The study seeks the biaxial strain in the (001) plane at which ZrHfSi2O8 (I-4m2) has a band gap of 4.275 eV, within 0.020 eV. We run PBEsol in SIESTA to find it. Runs are available at 0, +1.5, +3 and +4.5 % and at no other setting.

A first calculation at 0 % gives 4.627 eV.

With the first run at an end setting already too high, the search continues in the one direction left open. It tries +1.5 % and obtains 4.514 eV.

A straight line through the two latest points meets the target near +4.7 %. At +4.5 %, the closest available setting, we obtain 4.267 eV.

This is within the tolerance, so the search ends.